Among 9 point defects in crystals that contain palladium, you look for a maximum gap near the Fermi level of 0.29 eV, with a tolerance of 0.04 eV. The calculations run one by one in VASP with r2SCAN. Previous calculations supply the distance to the site's neighbours of all candidates, listed below.

| candidate | crystal structure | defect | mean distance to neighbours (Å) |
|---|---|---|---|
| PdS | P4_2/m | In-doped, cell of 32 atoms | 2.58 |
| ZrPdSn | half-Heusler | P-doped, cell of 24 atoms | 2.65 |
| K2PdCl4 | P4/mmm | Sr-doped, cell of 28 atoms | 3.05 |
| Na2PdC2 | P-3m1 | Rh-doped, cell of 30 atoms | 1.98 |
| ScPdSb | half-Heusler | Sr-doped, cell of 24 atoms | 2.91 |
| LiZrAlPd | F-43m | Hf-doped, cell of 32 atoms | 2.73 |
| Sr2PdO3 | Immm | N-doped, cell of 30 atoms | 1.94 |
| ThPdSn | half-Heusler | 12.5% As | 2.99 |
| Rb2PdCl6 | Fm-3m | K-doped, cell of 36 atoms | 3.48 |

For point defects in crystals that contain palladium, previous calculations show that distance to the site's neighbours and maximum gap near the Fermi level mostly rise together. A larger distance to the site's neighbours thus points to a larger maximum gap near the Fermi level, and we choose accordingly.

1. The first candidate is Sr-doped ScPdSb, and its maximum gap near the Fermi level comes out as 0.40 eV.
2. The result lies above the target. You move to a smaller distance to the site's neighbours and pick Hf-doped LiZrAlPd (2.73 Å), which yields 0.95 eV.
3. The rule of thumb fails for Hf-doped LiZrAlPd, whose result lies further from the target. Other factors besides the distance to the site's neighbours matter, and the search continues. Since the value exceeds the target, Rh-doped Na2PdC2 comes next, with a smaller distance to the site's neighbours of 1.98 Å. It gives 0.31 eV.

The value is close enough to 0.29 eV, so this crystal is the answer.